The aim here is to find the thickness of a film with (001) faces at which the mean nearest-neighbour distance of Li2Pt3B (P4_332) equals 2.239 Å to within 0.001 Å. The calculations use PET-OMAD-S as implemented in UPET. Calculations are available only at 5.1, 6.8, 8.4 and 10.1 Å.

The initial run is made at 6.8 Å and gives 2.241 Å. A value above the target after one run leaves the direction open, so the next run is placed at 10.1 Å. The result is 2.249 Å. Reversing the direction of the last step, the next run at 5.1 Å gives 2.239 Å. The value falls within the tolerance, which ends the search after three runs.